The aim is to find a crystal among 13 crystals of space group I-42m whose maximum zone-centre phonon frequency without LO shift is 515.14 cm⁻¹, accurate to 20.00 cm⁻¹. Candidates are run one at a time with PBEsol in the unnamed plane-wave code. Earlier calculations give the following mean nearest-neighbour distances for the candidates.

| candidate | mean nearest-neighbour distance (Å) |
|---|---|
| Be2AlCuS4 | 2.1542 |
| Cu2PS4 | 2.1182 |
| Cd4Sn3Pb | 2.9412 |
| SrCu2SiS4 | 2.2820 |
| Zr3TiO8 | 1.9777 |
| Al4SbAsP2 | 2.4358 |
| CaRu4Sn6 | 2.6500 |
| Cu2AgPSe4 | 2.3428 |
| Mg2GaAuS4 | 2.3480 |
| MgCd3S4 | 2.4750 |
| TlAgHg2Te4 | 2.7759 |
| Cu2HgSnTe4 | 2.6161 |
| CdAg2SiSe4 | 2.4196 |

Earlier results for crystals of space group I-42m show that those with a larger mean nearest-neighbour distance mostly have a lower maximum zone-centre phonon frequency without LO shift, which guides the choice.

Starting with Cu2HgSnTe4, the result is 184.52 cm⁻¹. Too low, then, so we look for a smaller mean nearest-neighbour distance and pick Cu2PS4 (2.1182 Å). The result is 505.36 cm⁻¹. That makes this the crystal we were after, and the search is complete.